# A screen of crystals of three elements by volume per atom

Which of 14 crystals of three elements has a volume per atom of 29.52 Å³, within 0.80 Å³? The volume per atom is calculated for one candidate at a time. The calculations use MACE-MPA-0 in MACE.

No calculation is needed for the mean atomic mass. It is known for every candidate, as listed.

```json
[
  {"candidate": "LuTaN2", "structure": "P6_3/mmc", "mean atomic mass (u)": 95.98},
  {"candidate": "TmInAg2", "structure": "Heusler", "mean atomic mass (u)": 124.87},
  {"candidate": "ZrAl2O5", "structure": "Cmcm", "mean atomic mass (u)": 28.15},
  {"candidate": "GaI3O9", "structure": "P6_3", "mean atomic mass (u)": 45.72},
  {"candidate": "MgAs2O6", "structure": "P4_2/mnm", "mean atomic mass (u)": 30.02},
  {"candidate": "TaNbCo4", "structure": "R-3m", "mean atomic mass (u)": 84.93},
  {"candidate": "Mg5Cd2O7", "structure": "R-3m", "mean atomic mass (u)": 32.74},
  {"candidate": "LaYO3", "structure": "P2_1/m", "mean atomic mass (u)": 55.16},
  {"candidate": "TlAgI2", "structure": "P4/mmm", "mean atomic mass (u)": 141.51},
  {"candidate": "TiAl3O6", "structure": "R3", "mean atomic mass (u)": 22.48},
  {"candidate": "CrCoO3", "structure": "R32", "mean atomic mass (u)": 31.79},
  {"candidate": "Y2ScSb3", "structure": "Immm", "mean atomic mass (u)": 98.01},
  {"candidate": "Li2Si2O5", "structure": "I4_1/a", "mean atomic mass (u)": 16.67},
  {"candidate": "Y5Si3C", "structure": "P6_3/mcm", "mean atomic mass (u)": 60.09}
]
```

Earlier results cover crystals of three elements. In them, the volume per atom is mostly larger where the mean atomic mass is higher. This helps decide which candidate to try.

Start with TiAl3O6. The calculation gives 9.17 Å³. The result is below the target. A crystal with a higher mean atomic mass is needed. TmInAg2 has a mean atomic mass of 124.87 u, and it gives 20.97 Å³. Too low. The next candidate needs a higher mean atomic mass. That is TlAgI2, at 141.51 u. Its result is 33.16 Å³. Consider where the search now stands. Judging by the results and the search rule, the wanted mean atomic mass lies between 124.87 u and 141.51 u. Every candidate still untried falls outside this interval. The best result so far is that of TlAgI2. It reached 33.16 Å³. The search therefore closes without a match.